### Setting the mean nearest-neighbour distance of CoSi2 (fluorite) by biaxial strain in the (001) plane

The goal is the biaxial strain in the (001) plane at which CoSi2 (fluorite) has a mean nearest-neighbour distance of 2.289 Å, to within 0.001 Å. Each run uses PBEsol in GPAW. Calculations can be done for -4.5, -3, -1.5 and 0 % and for no other setting.

The first setting tried is 0 %. It yields 2.306 Å.
The value so far is too high. Since stretching a crystal usually moves its atoms apart, the next setting is -3 %. It gives 2.292 Å.
The step helped but fell short. Continuing to -4.5 % gives 2.289 Å.
That is within the tolerance, so no further run is needed. Total: three runs.